Target band gap for Mg4SiSnO8 (P2/m): a scan over pressure

The target is a band gap of 3.346 eV for Mg4SiSnO8 (P2/m), with a tolerance of 0.020 eV. The setting varied is the pressure. Each run uses PBE in CP2K. Only the settings 0, 3, 6 and 12 GPa were available for the runs.

At 6 GPa, the calculation yields 3.615 eV. The result is above the target. With only one point, the direction is unknown. A run at 12 GPa gives 3.823 eV. Fitting a straight line to the last two runs points to about -1.8 GPa. We take 0 GPa as the nearest option. The result is 3.347 eV. The tolerance is met, and the search stops after three runs.